Which of 10 crystals of space group Pm has a minimum direct gap of 0.9 eV, within 0.1 eV? We calculate the minimum direct gap for one candidate at a time, using LDA (VWN) in FLEUR MaX-R8.1. These results rest on structures relaxed with PBE+D3(BJ), which is another method than the one used here.

The mean atomic mass of every candidate is known beforehand and is shown below.

```
candidate,mean atomic mass (u)
Sn2SeS3,68.76
WMoS4,68.01
HfPtSe2S2,99.27
In2SeS,85.17
Bi3SbTe6,151.43
Mo4TeSeS6,65.23
Mo4Se3S5,65.08
W4Se5S3,102.20
PtSnSe2S2,89.31
Mo4SeS7,57.27
```

We can make use of earlier results for crystals of space group Pm. In those, the mean atomic mass and the minimum direct gap mostly move in opposite directions, so a higher mean atomic mass points to a smaller minimum direct gap.

Our first calculation is for Mo4Se3S5. The minimum direct gap is 1.2 eV. We are above the target, so the next crystal should have a higher mean atomic mass. In2SeS fits, with 85.17 u, and gives 0.3 eV. Drawing a straight line through the last two results, we expect the target near a mean atomic mass of 71.78 u. The closest remaining candidate is Sn2SeS3 at 68.76 u, and it gives 0.9 eV. We are now within the tolerance, so this is the crystal the search was meant to find.